Finding the thickness of a hydrogen-capped film with (001) faces at which SiGe (Pmma) reaches a wanted band gap

Problem: at which thickness of a hydrogen-capped film with (001) faces does the band gap of SiGe (Pmma) reach 1.38 eV, within 0.06 eV? I answer this with HSE06@PBE calculations in GPAW 26.7.0. I took the crystal structures from earlier relaxations with PBE. For the calculations, I am limited to 5.6, 11.2, 16.8 and 22.4 Å.

I start at 22.4 Å, which gives 1.28 eV. I began with the setting at the end of the range. The value there is too low, so the remaining candidates all lie on one side, and I continue with 16.8 Å, which gives 1.42 eV. With this I have met the target of 1.38 eV after two runs.